**Worked exercise: searching films with (10-10) faces that contain selenium for a given band gap**

The task is to find, among 11 films with (10-10) faces that contain selenium, a crystal with a band gap of 1.656 eV, within 0.070 eV. The band gap is computed for one candidate after another, using PBEsol in GPAW 26.7.0. Earlier calculations give the mean nearest-neighbour distance of each candidate. The table below lists these values.

\begin{tabular}{lrrr}
\hline
candidate & crystal structure & film & mean nearest-neighbour distance (Å) \\
\hline
Zn3Se2S(10-10) & – & 10 Å, S at the surface & 2.3341 \\
ZnSe(10-10) & – & 10 Å, Se at the surface & 2.3897 \\
Pb3SeS2(10-10) & P-3m1 & 7.3 Å & 2.7296 \\
Ni3Te2Se(10-10) & – & 10 Å, Se at the surface & 2.5341 \\
Zn4TeSe3(10-10) & – & 14 Å, Te at the surface & 2.4386 \\
MgZnSe2(10-10) & P6\_3mc & 3.5 Å & 2.3950 \\
FeSe(10-10) & NiAs type & 6.4 Å & 2.4174 \\
Zn3SeS2(10-10) & – & 10 Å, Se at the surface & 2.3093 \\
Au3SeS2(10-10) & – & 10 Å, Se at the surface & 2.3953 \\
CdPb2SeS2(10-10) & P-3m1 & 3.6 Å & 2.5900 \\
ZnHgSe2(10-10) & P6\_3mc & 10.8 Å & 2.4658 \\
\hline
\end{tabular}

Earlier results give us a guide for films with (10-10) faces that contain selenium. In them, the mean nearest-neighbour distance and the band gap mostly move in opposite directions. So a larger mean nearest-neighbour distance points to a smaller band gap.

The search begins with Pb3SeS2(10-10), which gives 0.918 eV. We are below the target. We therefore move to a smaller mean nearest-neighbour distance. The candidate CdPb2SeS2(10-10) has 2.5900 Å and gives 0.440 eV. The rule of thumb fails for CdPb2SeS2(10-10). Its result lies further from the target. The mean nearest-neighbour distance is only a rough guide, and we continue. We are below the target. We therefore move to a smaller mean nearest-neighbour distance. The candidate Zn4TeSe3(10-10) has 2.4386 Å and gives 0.992 eV. The last result lies below the target. We pick Zn3Se2S(10-10), since its mean nearest-neighbour distance of 2.3341 Å is smaller. Its result is 1.841 eV. The linear estimate gives a mean nearest-neighbour distance of 2.3569 Å. The best match left is ZnSe(10-10), at 2.3897 Å. The calculation gives 1.701 eV. The value matches the target within the tolerance. This crystal is the one sought, found after five runs.